Finding the biaxial strain in the (0001) plane that gives TiCoSi (P-62m) a chosen density

Here the biaxial strain in the (0001) plane serves as the setting to be tuned. The goal is a density of 6.211 g/cm³ for TiCoSi (P-62m), within 0.020 g/cm³, as calculated with PBEsol in GPAW. The calculations are available only at the following settings: -4.5, -3, -1.5 and 0 %.

The search begins at 0 %, which gives 5.917 g/cm³. The last result was too low. The correction follows from the fact that stretching a crystal usually lowers its density. The next run was made at −3 %. This gave 6.116 g/cm³. A linear estimate from the last two results points to about −4.4 %. The run at −4.5 %, the closest available setting, gives 6.223 g/cm³. This value is within the tolerance. The search ends after three runs.

The runs described above are summarised below in chronological order.

```
strain (%)  density (g/cm³)
0                     5.917
−3                    6.116
−4.5                  6.223
```